Goal: a Debye temperature of 616 K, within 10 K, among 12 crystals that contain zirconium. Candidates are calculated singly with PET-OMat-S in UPET 0.3.1. Table: volume per atom for each candidate, taken from earlier calculations.

```
candidate	structure	volume per atom (Å³)
Zr3Hf5S4	Cm	19.8
ZrBe12	I4/mmm	9.1
ZrNbW2N4	Pmm2	10.8
ZrHfTiAlN	Amm2	16.2
Zr3Hf2MoN6	Cm	11.6
ZrTaC2	R-3m	12.0
ZrTi3Nb2N6	P3m1	10.5
Zr2Nb2MoC5	R-3m	11.8
ZrO2	fluorite	11.2
SrZrPd2As2	R3m	22.5
Zr3Ta2CN4	Amm2	12.0
ZrAgGe2	P4/nmm	18.4
```

Earlier results for crystals that contain zirconium show that those with a larger volume per atom mostly have a lower Debye temperature. This guides the choice of the next candidate.

The calculation for Zr3Hf2MoN6, the first candidate, gives 553 K. Below the target: the next choice is ZrTi3Nb2N6, with a smaller volume per atom of 10.5 Å³, giving 668 K. The result is too high. With a larger volume per atom of 11.2 Å³, ZrO2 is next and gives 616 K. The match is within the tolerance, so the search over crystals is complete.